### Looking through crystals with the rock-salt structure for the right lattice parameter a

Target: a lattice parameter a of 4.723 Å, within 0.080 Å, among 9 crystals with the rock-salt structure. Each candidate is calculated separately with PBEsol in ABINIT.

Here is the known mean atomic mass for every candidate:

```
candidate,mean atomic mass (u)
CoP,45.0
ZrC,51.6
NdN,79.1
LuBi,192.0
TiC,29.9
YbS,102.6
FeO,35.9
CoO,37.5
CeSb,130.9
```

Past results on crystals with the rock-salt structure point one way. A higher mean atomic mass usually comes with a larger lattice parameter a, and that helps decide what to try. Starting with LuBi, the calculated lattice parameter a is 6.133 Å. That's too high, so next is a crystal with a lower mean atomic mass: YbS, at 102.6 u. It gives 5.498 Å. Too high. Going to a lower mean atomic mass, I picked ZrC (51.6 u), which gives 4.671 Å. So ZrC it is, with 4.671 Å, close enough to 4.723 Å. That took three runs.